At which share of Ti replaced by Nb does the volume per atom of TiH2 (fluorite) reach 7.67 Å³, within 0.03 Å³? Calculations with PET-OMAD-S in UPET 0.3.1 can answer this. Runs were possible at a fixed set of settings only. These were 0, 25, 50, 75 and 100 %.

A first calculation at 50 % gives 7.28 Å³. This falls short of the target. A single run cannot show the trend, so we test 75 %. It gives 7.52 Å³. A straight line through the last two runs hits the target at about 91 %. The nearest available setting is 100 %. It gives 7.68 Å³. This is close enough to the target of 7.67 Å³. The search stops after three runs.

The following table gathers the runs described above, in the order they were done.

```
share replaced (%)	volume per atom (Å³)
50	7.28
75	7.52
100	7.68
```